The aim is to find, among 11 crystals of space group P-62m, a crystal whose bulk modulus is 81.14 GPa within 5.00 GPa. Each candidate is calculated in turn with PET-MAD-S 1.6 in UPET 0.3.1.

Earlier calculations give the mean nearest-neighbour distance of each candidate, as listed below.

| candidate | mean nearest-neighbour distance (Å) |
|---|---|
| TaP | 2.4285 |
| Ti3In3Ir2 | 2.7639 |
| Y3SiF5 | 2.3125 |
| YMgAg | 2.9324 |
| TaN | 2.0799 |
| HfRhSi | 2.5634 |
| Hf5SnC6 | 2.2134 |
| YAgGe | 2.8144 |
| TaAs | 2.5260 |
| ScIrSb | 2.7430 |
| Ca3Ag3AsP2 | 2.7853 |

Within crystals of space group P-62m, mean nearest-neighbour distance and bulk modulus mostly move in opposite directions in earlier results, with a larger mean nearest-neighbour distance giving a lower bulk modulus. This guides which candidate comes next. The first calculation, for ScIrSb, gives 135.17 GPa. Too high, so the search moves to a larger mean nearest-neighbour distance. YMgAg, at 2.9324 Å, gives 50.18 GPa. A linear estimate puts the target near a mean nearest-neighbour distance of 2.8634 Å, so YAgGe, the nearest remaining at 2.8144 Å, comes next. The result is 83.73 GPa. Its result matches the target of 81.14 GPa within the tolerance, and the search stops after three runs.